## Selecting from crystals of space group P3m1 by Drude plasma energy

This section identifies which of 10 crystals of space group P3m1 has a Drude plasma energy of 2.44 eV, within 0.20 eV. We calculated candidates one by one with PBEsol in the unnamed code. Earlier calculations provide the volume per atom for all candidates. The table lists them.

```
candidate  volume per atom (Å³)
TiNbN                      12.7
CuPdSnSb                   19.2
InAg                       20.4
AgAuPd2Sn                  18.4
TaNbSi                     17.2
TaNbC                      13.7
InAgAu2                    18.2
TaNbGe                     17.7
TiAl2Cu                    14.9
InAgAuPd                   20.0
```

Among crystals of space group P3m1, a larger volume per atom mostly goes with a higher Drude plasma energy, according to earlier results. This trend guided the search.

We began with TaNbSi, which gives 5.00 eV. To lower the result, we chose TiNbN, whose volume per atom is smaller (12.7 Å³). This gives 2.39 eV. It is therefore the crystal we were looking for. The search took two runs.